Finding a crystal with a target band gap among crystals that contain indium

The task is to pick out, from 10 crystals that contain indium, one that has a band gap of 0.80 eV within 0.10 eV. We calculate the band gap for a single candidate at a time with G0W0@PBE, run in VASP 6.6.1. It is important to know that the atomic positions and cell shapes came from an earlier relaxation with LDA. For each candidate the mean atomic mass is known in advance, as the following table shows.

```
candidate          mean atomic mass (u)
NaInF4 (R-3m)                        36
GaIn3N4 (Cm)                         59
ScInN2 (Pmmn)                        47
Al2GaInP4 (Pm)                       45
In3AsP2 (Imm2)                       80
AlGaIn2O6 (R3)                       42
GaInO3 (P6_3/mmc)                    47
GaInN2 (Pmn2_1)                      53
ScInN2 (P4/mmm)                      47
InAlN2 (P-6m2)                       42
```

A helpful pattern comes from earlier results for crystals that contain indium: when the mean atomic mass is higher, the band gap is mostly smaller. We use this to decide where to look.

We begin with Al2GaInP4, whose band gap comes out as 2.05 eV. Since the result is too high, the next candidate should have a higher mean atomic mass. GaInN2, at 53 u, gives 1.17 eV. From a linear estimate based on the last two results, the target lies at a mean atomic mass of about 56 u. Among those left, GaIn3N4 is nearest (59 u) and gives 0.63 eV. This is where the search finishes, and it finishes without finding the crystal we wanted. From what we have learned so far, and following the rule behind the search, its mean atomic mass ought to fall between 53 u and 59 u. None of the remaining candidates has a mean atomic mass in that interval, so no further runs are needed. For reference, the best result came from GaIn3N4, at 0.63 eV.